Among 10 films that contain lead, one with a band gap of 0.595 eV, within 0.070 eV, is sought. Calculations use r2SCAN in VASP 6.6.1, one candidate per run.

The candidates and their mean nearest-neighbour distances, from earlier calculations:

```
candidate         crystal structure    film  mean nearest-neighbour distance (Å)
Pb4Te3S(100)                   C2/m   7.3 Å                                2.946
SnPbTe2(110)                 P4/mmm  12.7 Å                                2.996
RhPb2(101)                   I4/mcm   6.6 Å                                2.756
Pb4Te2SeS(010)                 C2/m  11.0 Å                                2.946
BaPb3(0001)                    R-3m  14.2 Å                                3.373
CdPbSe2(10-10)               P6_3mc  11.0 Å                                2.709
Mg2Pb(10-10)              CdI2 type   5.9 Å                                2.958
LiGaPb2O6(10-10)              P-31m   4.7 Å                                1.976
GePb2C(11-20)                   R3m   4.0 Å                                2.338
Ca2PbO4(010)                   Pbam   4.9 Å                                2.181
```

Earlier results for films that contain lead mostly pair a larger mean nearest-neighbour distance with a smaller band gap. The next candidate is chosen on that basis. Ca2PbO4(010) is calculated first and gives 2.249 eV. Mg2Pb(10-10) follows, chosen for its larger mean nearest-neighbour distance of 2.958 Å. Result: 0.000 eV. Estimating linearly, the target corresponds to a mean nearest-neighbour distance of about 2.752 Å. RhPb2(101), at 2.756 Å, is run next and gives 0.000 eV. The value is too low. GePb2C(11-20), whose mean nearest-neighbour distance is smaller at 2.338 Å, gives 0.608 eV. The result lies within the tolerance, so the search stops at this crystal.